Search log for HgTe (zinc blende): which biaxial strain in the (001) plane gives a density of 7.38 g/cm³, with a tolerance of 0.02 g/cm³? Each point is a MACE-MPA-0 calculation in MACE 0.3.16. Runs can be done at -4.5, -3, -1.5 and 0 % only.

A first run is made at -4.5 % and gives 7.63 g/cm³. Result too high at this point. It is known that stretching a crystal usually lowers its density. Following that, -3 % was tried and gave 7.53 g/cm³.

Right direction, too short a step. Moving on to 0 % gives 7.35 g/cm³. Since the results at -3 % and 0 % bracket the target, -1.5 % is tried next and gives 7.43 g/cm³. No setting meets the tolerance. -1.5 % and 0 % are neighbours and bracket 7.38 g/cm³, yet both miss. The nearer one is 0 %, with 7.35 g/cm³. Linear interpolation puts the target at roughly -0.6 %.